For AuPt (R-3m), the biaxial strain in the (0001) plane was sought at which the mean nearest-neighbour distance equalled 2.8151 Å to within 0.0040 Å. The runs used PET-OMAD-S in UPET. The workflow allowed runs at -1.6, -0.8, 0, +0.8 and +1.6 % and at no other settings.

At 0 %, the first run gave 2.7901 Å. The current value was too low, and stretching a crystal usually moves its atoms apart. Accordingly, +1.6 % was chosen as the next setting. Its run gave 2.8305 Å. The last two runs, joined by a straight line, pointed to about +0.99 %. At +0.8 %, the closest available setting, the result was 2.8125 Å. The run at +0.8 % gave 2.8125 Å, which met the target of 2.8151 Å. The search took three runs.